The question here is which pressure brings the density of Zn5Se2S3 (R3m) to 4.78 g/cm³, within 0.01 g/cm³. We answer it with PBEsol calculations in the unnamed plane-wave code. The possible settings are 0, 1, 2 and 3 GPa. Runs at other values are not an option.

At 0 GPa, the first calculation comes out at 4.72 g/cm³. With the current value too low, we can use a simple physical fact. Pressure raises the density. Following this, the search moves to 2 GPa and obtains 4.85 g/cm³.

The last two runs, joined by a straight line, reach the target at roughly 0.9 GPa. So the next run is at 1 GPa, the nearest setting available, giving 4.78 g/cm³. That is close enough, and the search ends.